## Pressure needed for a target band gap in NaN3 (R-3m)

Goal: find the pressure at which NaN3 (R-3m) has a band gap of 4.25 eV, within 0.02 eV. We use r2SCAN calculations in VASP. The data set covers 0, 1.5, 3 and 6 GPa and no other settings.

The search begins at 0 GPa, with a result of 4.43 eV. At the end setting of the first run, the value was too high. So the search can only move one way. 1.5 GPa comes next, with a result of 4.35 eV.

The last two runs give a linear estimate of about 3.4 GPa. The next run is at 3 GPa, the nearest available setting. It gives 4.26 eV. The result is within the tolerance, so no further run is needed.